**Picking out one of the films that contain niobium by its density of states near the Fermi level**

Suppose we want a crystal with a density of states near the Fermi level of 0.707 states/eV per atom, give or take 0.030 states/eV per atom, among 9 films that contain niobium. We calculate the density of states near the Fermi level of the candidates one by one with PBEsol, using the unnamed plane-wave code. Before starting, it helps to look at the mean nearest-neighbour distance of the candidates, which earlier calculations have already provided.

```
candidate,crystal structure,film,mean nearest-neighbour distance (Å)
LiNb2O5(010),Pmmn,12.1 Å,1.9032
NbW8(100),I4/mmm,4.8 Å,2.6263
TaNbAsP(010),Imm2,6.8 Å,2.4985
NbSn2(010),Fddd,4.9 Å,2.7437
TiTa2NbO8(010),Imm2,10.3 Å,1.9347
Ti4NbRu5(101),P4/m,11.2 Å,2.5368
Nb7Ru(100),I4/mmm,6.9 Å,2.7369
Ti3Nb2W5C10(11-20),–,"8 Å, Nb at the surface",2.0922
NbAlMo(11-20),P3m1,11.3 Å,2.6512
```

Earlier results for films that contain niobium show that those with a larger mean nearest-neighbour distance mostly have a higher density of states near the Fermi level. We used this to guide our choice of candidates. We start with TiTa2NbO8(010). Its density of states near the Fermi level is 0.471 states/eV per atom. We need to bring the value up, so the next crystal should have a larger mean nearest-neighbour distance. We pick Ti3Nb2W5C10(11-20) (2.0922 Å) and get 0.560 states/eV per atom. That lies below the target, so we move to Ti4NbRu5(101), which has a larger mean nearest-neighbour distance of 2.5368 Å. The calculation gives 0.677 states/eV per atom. With this result the crystal meets the requirement, and the search stops.